The biaxial strain in the (0001) plane is adjusted until the basal-plane phonon-limited resistivity at 300 K of Ru (hcp) lies within 0.2 μΩ cm of 8.3 μΩ cm. Each run uses r2SCAN as implemented in the unnamed code. Runs could be carried out at 0, +1, +2 and +3 % and at no other setting.

The first run, at +1 %, gives 7.8 μΩ cm. This value is too low. A single run does not show which way to go, so a second run is made at 0 %. It gives 7.2 μΩ cm. A linear estimate from the last two results points to about +1.8 %. The run at +2 %, the closest available setting, gives 8.7 μΩ cm. The target of 8.3 μΩ cm lies between the results for +1 % and +2 %. These two settings are neighbours among those available. Neither result lies within the tolerance. The closer of the two is +2 %, with 8.7 μΩ cm. A straight line between the two results reaches the target at about +1.6 %.